In this part I wanted to find out at which pressure the lattice parameter c of H4CN2O (P2_12_12) reaches 4.675 Å, within 0.002 Å. To answer this I ran calculations with PET-MAD-S 1.6+D3(BJ) in UPET. Only 0, 0.5, 1 and 2 GPa could be used as settings in my runs.

I started at 1 GPa and got 4.665 Å. Because pressure usually shortens the lattice parameters, and my value was too low, I tried 0 GPa next and obtained 4.684 Å. The straight line through the two most recent points meets the target at about 0.47 GPa, so I chose 0.5 GPa as the nearest possible setting. This gave 4.675 Å. Because this result is within the tolerance of the target, I did not need any further runs.